Runs with PBEsol in the unnamed code determine the biaxial strain in the (0001) plane at which LiScS2 (R-3m) has a static permittivity of 18.39, within 0.06. Runs are possible at -3, -2, -1 and 0 % only.

The initial setting is 0 %, and the result is 19.53.

The first result, from a setting at the end of the range, lies above the target. The remaining settings all lie on one side, and the search picks -2 % from them. This run returns 18.63.

A straight line through the two latest results meets the target near -2.5 %. The closest available setting is -3 %, which gives 18.40.

This meets the target of 18.39 within the tolerance, so no further run follows.